For TaC (rock salt), the question is which biaxial strain in the (001) plane gives a Drude plasma energy of 8.406 eV within 0.020 eV. Each run is a PBEsol calculation in VASP. Calculations are available only at -1.6, -0.8, 0, +0.8 and +1.6 %.

At +0.8 %, the starting point, the result is 8.222 eV.

Since the result falls short of the target and a single run cannot show the direction, -0.8 % is tried next. The result is 8.396 eV.

This is within the tolerance of the target, and the search ends after two runs.